Density of ZrTa4C5 (C2/m) as a function of biaxial strain in the (001) plane

A target density of 12.70 g/cm³, with a tolerance of 0.02 g/cm³, is set for ZrTa4C5 (C2/m). The required biaxial strain in the (001) plane is located by calculations with r2SCAN in the unnamed code. Calculations can be carried out at 0, +0.8, +1.6 and +2.4 % and at no other settings.

A value of 12.40 g/cm³ results from the initial run at +1.6 %. Because stretching a crystal usually lowers its density, and the value so far is too low, the search was moved to 0 %. A value of 12.70 g/cm³ was found. With this, 12.70 g/cm³ is reached within the tolerance, and no further setting is tried.